Hunting through point defects in crystals that contain oxygen for a target maximum gap near the Fermi level

Among 16 point defects in crystals that contain oxygen, I looked for a maximum gap near the Fermi level of 1.80 eV to within 0.10 eV, calculating one candidate at a time with PBEsol in VASP 6.6.1.

Before choosing, it helps to look at the distance to the site's neighbours of the candidates, which earlier calculations have already supplied. The table below gathers them.

| candidate | crystal structure | defect | mean distance to neighbours (Å) |
|---|---|---|---|
| GaInO3 | R3c | 12.5% Mo | 2.10 |
| LiNbZnO4 | P4_122 | Ta-doped, cell of 28 atoms | 2.00 |
| AlBO3 | R-3c | Zn-doped, cell of 40 atoms | 1.78 |
| Mg2Zn3O5 | Cm | 11.1% Al | 1.80 |
| ZrO2 | P4_2/nmc | 12.5% Ag | 2.07 |
| LiVPO5 | Pnma | Zn-doped, cell of 32 atoms | 2.10 |
| BaZrO3 | cubic perovskite | Bi-doped, cell of 40 atoms | 2.19 |
| MgZnAl4O8 | F-43m | 12.5% N | 1.96 |
| LiNO3 | R-3c | Mn-doped, cell of 40 atoms | 2.13 |
| MgO | R-3m | 12.5% F | 2.37 |
| TiO2 | Pbcn | 25% Ga | 1.98 |
| Si3GeO8 | Cmmm | N-doped, cell of 24 atoms | 1.84 |
| ZrHf3O8 | I-42m | 16.7% Si | 1.69 |
| ZnGeO3 | R3c | Cu-doped, cell of 40 atoms | 2.01 |
| LiTa2AgO6 | R3 | Mo-doped, cell of 40 atoms | 1.95 |
| SiGeN2O | Cm | Sb-doped, cell of 30 atoms | 2.04 |

For point defects in crystals that contain oxygen, earlier results show a clear tendency: a larger distance to the site's neighbours mostly comes with a smaller maximum gap near the Fermi level. I let this guide the choice. The search opens with ZrO2 with 12.5% Ag, whose maximum gap near the Fermi level turns out to be 2.90 eV. That is too high, so next comes a crystal with a larger distance to the site's neighbours: Bi-doped BaZrO3, with 2.19 Å. It gives 0.98 eV. A linear estimate points to a distance to the site's neighbours of roughly 2.14 Å. Among the remaining crystals, Mn-doped LiNO3 is closest at 2.13 Å, and its result is 1.10 eV. The result is below the target, so I picked GaInO3 with 12.5% Mo, whose distance to the site's neighbours is smaller at 2.10 Å. It gives 1.86 eV. This is the crystal I was looking for, and the search ends after four runs.